We look for a crystal with a maximum zone-centre phonon frequency without LO shift of 219 cm⁻¹, allowing 40 cm⁻¹. There are 13 candidates, all crystals of space group Cm. The calculations use PET-OMat-S in UPET, one candidate at a time.

The candidates and their known mean atomic mass are listed here.

```
candidate,mean atomic mass (u)
ZrHf5CN5,88.81
Sc4In3N7,44.45
Ge2Sb2Te3Se2,103.28
ZnPb4Te3S2,134.11
TiAlIn4As5P,78.31
InAlN2,42.45
Ag2HgSiTeSe3,101.12
Co3NiRuSi10,41.16
MgPb4SeS4,106.03
Y2GaBN4,39.30
AlGaW2S8,60.07
Al3Ga2As3N2,47.32
Y2In3BN6,51.43
```

The rule for crystals of space group Cm is simple. A higher mean atomic mass mostly comes with a lower maximum zone-centre phonon frequency without LO shift. So mean atomic mass guides the search.

The first candidate is InAlN2. Its maximum zone-centre phonon frequency without LO shift comes out as 730 cm⁻¹. The value is too high. A higher mean atomic mass should help, so we try TiAlIn4As5P (78.31 u). It gives 314 cm⁻¹. The last two results give a straight line. The target lies at a mean atomic mass of about 86.50 u. Of the candidates left, ZrHf5CN5 is closest (88.81 u). It gives 613 cm⁻¹. The result for ZrHf5CN5 moved away from the target. This goes against the rule of thumb. So the mean atomic mass is not all that counts. The search goes on. Since the result is too high, I moved to a crystal with a higher mean atomic mass, namely MgPb4SeS4 (106.03 u), which gives 231 cm⁻¹. So this is the crystal we wanted. It meets 219 cm⁻¹.